At which biaxial strain in the (0001) plane does the volume per atom of AlSb (wurtzite) come to 29.051 Å³, within 0.090 Å³? Calculations with MACE-MPA-0, carried out in MACE 0.3.16, are used to answer this. The settings for which runs can be made are limited to -2.4, -1.2, 0, +1.2 and +2.4 %. Values between or beyond these cannot be calculated.

The first run, at 0 %, gives 29.939 Å³. The current value is too high. It is known that stretching a crystal usually gives it more volume, so the search continues with -2.4 %, which yields 29.024 Å³. This is within the tolerance, and the search ends here. An interpolation between the runs places the exact value of 29.051 Å³ at about -2.33 %.